### Crystals that contain magnesium: search for a set formation energy

The aim was to find which of 10 crystals that contain magnesium had a formation energy of -2.953 eV/atom, within 0.100 eV/atom. The formation energy was calculated with PBEsol in Quantum ESPRESSO 7.5, one candidate at a time.

The volume per atom of each candidate was known from earlier calculations and is listed in the table below.

| candidate | volume per atom (Å³) |
|---|---|
| MgZn2P2 (P-3m1) | 16.92 |
| MgHgO2 (P3m1) | 14.37 |
| Mg5ZnSe6 (Cmmm) | 19.92 |
| MgTa2O6 (Cmmm) | 11.47 |
| MgSnO2 (R-3m) | 12.52 |
| MgAuPd6 (P4/mmm) | 15.04 |
| Mg2TeS (R3m) | 27.51 |
| La4MgZnO8 (Cmmm) | 13.45 |
| Mg3SeS2 (P-6m2) | 18.60 |
| MgCdNF (P3m1) | 15.29 |

Earlier results for crystals that contain magnesium had shown that those with a larger volume per atom mostly had a higher formation energy. This guided the choice of candidates.

1. The search started with MgSnO2, for which the result was -1.699 eV/atom.
2. The result exceeded the target, and MgTa2O6, whose volume per atom was 11.47 Å³, was chosen for its smaller volume per atom. It gave -2.890 eV/atom.

The result matched the target of -2.953 eV/atom within the tolerance, so this crystal was the one sought.